## Determination of the biaxial strain in the (100) plane that sets the mean nearest-neighbour distance of GaIn3As2N2 (P-4m2)

Calculations with PBEsol in the unnamed code determine which biaxial strain in the (100) plane brings the mean nearest-neighbour distance of GaIn3As2N2 (P-4m2) to 2.262 Å, within 0.001 Å. The settings at which a run can be performed are -2, -1, 0, +1 and +2 %, and no intermediate values are available.

Run 1 is made at 0 %. Result: 2.269 Å. So far the result is too high. It is known that stretching a crystal usually moves its atoms apart. The next setting is therefore −2 %, and it yields 2.254 Å. Fitting a straight line to the last two results puts the target near −0.9 %. The run is made at −1 %, the nearest available setting, and gives 2.262 Å. The result matches 2.262 Å within the tolerance. The search ends here.